For TaNbO5 (Pmc2_1), we look for the biaxial strain in the (001) plane that brings the minimum direct gap to 3.267 eV, to within 0.007 eV, using r2SCAN calculations in GPAW 26.7.0. For this, the options are -2.25, -1.5, -0.75 and 0 %, with nothing outside that list.

The search opens with a run at 0 %. The result is 3.189 eV. Run one used an extreme setting, and its value was too low. That leaves settings on one side only, and −0.75 % comes next, giving 3.216 eV. Using a straight line through the two latest runs, the estimate is about −2.17 %. The nearest setting available is −2.25 %. Result: 3.289 eV. By a linear estimate from the last two points, the target sits at about −1.80 %. The run at −1.5 %, the closest available, gives 3.254 eV. No setting hits the target. −2.25 % and −1.5 % are neighbouring settings whose results bracket 3.267 eV, but neither is within tolerance. The closer one is −1.5 %, at 3.254 eV, and a straight line between the two results crosses 3.267 eV at about −1.78 %.